Target: effective electron mass of 0.56 mₑ, tolerance 0.04 mₑ. Candidates: 11 crystals of four elements. Method: revTPSS. Program: VASP 6.6.1. Calculations are made one candidate at a time. The geometries are those obtained from an earlier relaxation with PBE. For each candidate, the band gap from earlier calculations is as follows.

| candidate | structure | band gap (eV) |
|---|---|---|
| LaLuY2O6 | P3m1 | 4.022 |
| ScAl2InN4 | Cm | 2.206 |
| TaInSi2O8 | I-4m2 | 3.619 |
| Li2PbTeO6 | R3 | 1.115 |
| MnSiCO | Cm | 1.341 |
| TaAlSi2O8 | I-4m2 | 3.851 |
| SiGe2Sn3N8 | Pm | 0.870 |
| ZrHfGe2O8 | I-4 | 3.991 |
| LuYAl2O6 | P-3m1 | 3.551 |
| Li2CdGeO4 | C222_1 | 2.492 |
| Sc3GaInN5 | R3m | 1.140 |

In earlier results for crystals of four elements, crystals with a larger band gap mostly also had a larger effective electron mass, and this is used to direct the search.

1. The first candidate is TaAlSi2O8. Its effective electron mass is 1.25 mₑ.
2. Since the value exceeds the target, the search moves to a smaller band gap. ScAl2InN4, at 2.206 eV, gives 0.54 mₑ.

This is the crystal that was looked for. No further candidates are examined.